Our aim was to locate the biaxial strain in the (100) plane at which SnSiO4 (P2) has a strain normal to the plane of 0.5 %, allowing a deviation of 0.1 %, and we did this through a series of MACE-MPA-0 calculations in MACE 0.3.16. Only the settings -1.6, -0.8, +0.8 and +1.6 % were available for runs, and no values between them have been computed.

We began at +0.8 % and obtained -0.5 %. Since a crystal that is stretched in a plane usually gets thinner across it, and the value found so far was too low, the search shifted to -1.6 %, where the result was 1.0 %. Drawing a straight line through the two most recent results puts the target near -0.80 %. We therefore chose -0.8 %, which is as close as the settings allow, and found 0.5 %. The result matches the target of 0.5 % within the tolerance, and with three runs made the search was finished.

The runs discussed in this report are summarised below, arranged in the order in which they were performed.

```
strain (%),normal strain (%)
0.8,-0.5
-1.6,1.0
-0.8,0.5
```